Which of 9 films with (11-20) faces has a surface energy of 1.241 J/m², within 0.040 J/m²? We calculate the surface energy one candidate at a time with r2SCAN in the unnamed plane-wave code. For each candidate, the mean nearest-neighbour distance is known from earlier calculations and appears below.

```
candidate        crystal structure    film  mean nearest-neighbour distance (Å)
InN(11-20)                wurtzite   9.0 Å                               2.1172
CuBi(11-20)              NiAs type  11.1 Å                               2.6584
MgSiN2(11-20)                 P3m1  10.8 Å                               1.7627
ScInCdO4(11-20)                R3m   3.4 Å                               2.0450
In2CS(11-20)                   R3m   7.7 Å                               2.2423
YAlInN3(11-20)                P3m1   8.1 Å                               2.0379
Ga2SbAs(11-20)                P3m1   4.2 Å                               2.4458
KHgAs(11-20)              P6_3/mmc   4.5 Å                               2.7493
Mg4Se3S(11-20)               P-6m2   6.7 Å                               2.5151
```

Among films with (11-20) faces, a larger mean nearest-neighbour distance has mostly gone with a lower surface energy in earlier results, which helps us decide what to try. We start with YAlInN3(11-20), whose surface energy comes out as 1.756 J/m². Since the result is above the target, we pick a crystal with a larger mean nearest-neighbour distance, namely Ga2SbAs(11-20) (2.4458 Å). It gives 0.427 J/m². From a straight line through the last two points, the target should sit at a mean nearest-neighbour distance of about 2.1960 Å. In2CS(11-20), at 2.2423 Å, is the closest one left and gives 0.883 J/m². The last two results, joined by a straight line, call for a mean nearest-neighbour distance of about 2.0825 Å. We take InN(11-20), the nearest remaining match at 2.1172 Å, and get 1.530 J/m². This search ends without a hit. The guiding rule, together with the four runs made, suggests a mean nearest-neighbour distance somewhere from 2.1172 Å to 2.2423 Å, yet every candidate left to try sits outside that range. The nearest value came from InN(11-20), at 1.530 J/m².